Finding the strain along [1-100] under uniaxial stress at which TiW3C2N2 (P3m1) reaches a target mean nearest-neighbour distance

The task is set for TiW3C2N2 (P3m1). At which strain along [1-100] under uniaxial stress does its mean nearest-neighbour distance come to 2.1555 Å, within 0.0002 Å? Calculations with PET-OMAD-S in UPET are used to answer this. Available settings: -0.8, 0, +0.8 and +1.6 %. No other settings can be run.

The search is started at 0 %. The result is 2.1540 Å. The present value is too low. The side to search is set by a known relation: stretching a crystal usually moves its atoms apart. Accordingly +1.6 % is used. It yields 2.1556 Å.

The tolerance is met, so no further runs are needed. For exactly 2.1555 Å, about +1.500 % would be needed. This is found by interpolation between the runs.